This section determines which biaxial strain in the (001) plane brings the mean nearest-neighbour distance of Al2Ni9Pd (P4/mmm) to 2.496 Å within 0.002 Å, using PBE in VASP. Calculations are available only at -3, -2, -1 and 0 %.

The search starts at 0 %, where the result is 2.516 Å.

So far the value is too high. It is known that stretching a crystal usually moves its atoms apart. The next run accordingly used -2 % and obtained 2.495 Å.

The result is close enough to 2.496 Å to lie within the tolerance, so the search stops here.